For Ni2Pd2Si3Ge (Pm), we search for the strain along [001] under uniaxial stress that gives a transverse strain of 0.5 % within 0.1 %, calculating each setting with PBE in VASP. Keep in mind that calculations are available only at -1.5, -0.75, +0.75 and +1.5 %, so the answer has to be one of these settings.

The calculation at +1.5 % comes out at -0.5 %. So far the result is too low. Recall that a crystal that is stretched in one direction usually shrinks across it. Following that, we try -0.75 % next and obtain 0.3 %. Drawing a straight line through the last two results, we expect the target at about -1.31 %. The nearest setting we can use is -1.5 %, and it gives 0.6 %. The target is met within the tolerance, and the search is complete.